Films with (10-10) faces that contain tantalum with a specified density of states near the Fermi level

This section searches 15 films with (10-10) faces that contain tantalum for a density of states near the Fermi level of 1.08 states/eV per atom within 0.03 states/eV per atom, calculating one candidate after another with PBE in the unnamed plane-wave code. Known mean nearest-neighbour distance of the candidates (earlier calculations):

| candidate | crystal structure | film | mean nearest-neighbour distance (Å) |
|---|---|---|---|
| ZrTa2N3(10-10) | P-62m | 9.2 Å | 2.074 |
| TaCo2(10-10) | P6_3/mmc | 8.3 Å | 2.442 |
| Ti3Ta3Cu2Ru4(10-10) | P-3m1 | 3.8 Å | 2.474 |
| Ta5Nb10As6N9(10-10) | – | 7 Å, As at the surface | 2.309 |
| Ta2NbO6(10-10) | P-3m1 | 6.3 Å | 1.957 |
| Ta3Nb3Ge2C4(10-10) | – | 8 Å, Ge at the surface | 2.289 |
| TaReW(10-10) | – | 8 Å, Re at the surface | 2.567 |
| ZrHf2Ta3N6(10-10) | P-62m | 13.7 Å | 2.167 |
| TaNb5N6(10-10) | P-62m | 4.4 Å | 2.117 |
| TaVC2(10-10) | R-3m | 3.6 Å | 2.036 |
| LiZrTa(10-10) | P6_3/mmc | 12.4 Å | 2.714 |
| TaNb2N3(10-10) | – | 8 Å, Ta at the surface | 2.148 |
| TiTaAlC(10-10) | P-3m1 | 5.3 Å | 2.268 |
| TiTaN2(10-10) | P-3m1 | 5.1 Å | 2.063 |
| TaW2(10-10) | CdI2 type | 7.9 Å | 2.617 |

Earlier results for films with (10-10) faces that contain tantalum show that those with a larger mean nearest-neighbour distance mostly have a higher density of states near the Fermi level. This guides the choice of the next candidate.

TiTaAlC(10-10) is calculated first. Its density of states near the Fermi level is 0.72 states/eV per atom.

The value is below the target, which calls for a larger mean nearest-neighbour distance. TaReW(10-10), at 2.567 Å, gives 0.87 states/eV per atom.

Since the value lies below the target, LiZrTa(10-10) is chosen for its larger mean nearest-neighbour distance of 2.714 Å. It yields 1.07 states/eV per atom.

This crystal is the one sought, and the search ends after three runs.